11 crystals of four elements are candidates. Target mean nearest-neighbour distance: 1.889 Å, within 0.040 Å. Each is calculated in turn with PET-MAD-S 1.6 in UPET. Known mean atomic mass of the candidates:

| candidate | structure | mean atomic mass (u) |
|---|---|---|
| Zn3HgTeSe3 | Cm | 95.16 |
| MgSiSnO5 | Amm2 | 31.39 |
| MgZrTlIr | F-43m | 128.03 |
| TiNbPb2O6 | Pmm2 | 65.12 |
| InAuPdSn | P3m1 | 134.23 |
| ZrHfVN3 | P-3m1 | 60.45 |
| Cs2Pb2Cl5F | Amm2 | 87.65 |
| GaIn4BN6 | Cm | 51.99 |
| Zr3HfC3N | Amm2 | 62.78 |
| Ti3NbSi2Ge2 | Pmm2 | 54.74 |
| InCd2AgS4 | Pmn2_1 | 71.97 |

In earlier results for crystals of four elements, the mean nearest-neighbour distance is mostly larger when the mean atomic mass is higher. This is used to pick candidates.

Ti3NbSi2Ge2 first: 2.674 Å. This is too high, so a crystal with a lower mean atomic mass is taken next: MgSiSnO5, whose mean atomic mass is 31.39 u. It gives 1.863 Å. This is the crystal sought, found after two runs.